The aim is to find the strain along [001] under uniaxial stress that gives TiTaNb2Co4 (Amm2) a volume per atom of 13.575 Å³, to within 0.007 Å³. Runs with PET-MAD-S 1.6 in UPET settle the question. Runs are available only at the following settings: -1.6, -0.8, 0, +0.8 and +1.6 %.

The first calculation is done at 0 % and comes out at 13.644 Å³.

The value so far is too high. Since stretching a crystal usually gives it more volume, the next setting to try is -1.6 %, and it gives 13.575 Å³.

That is within the tolerance, so the search ends here.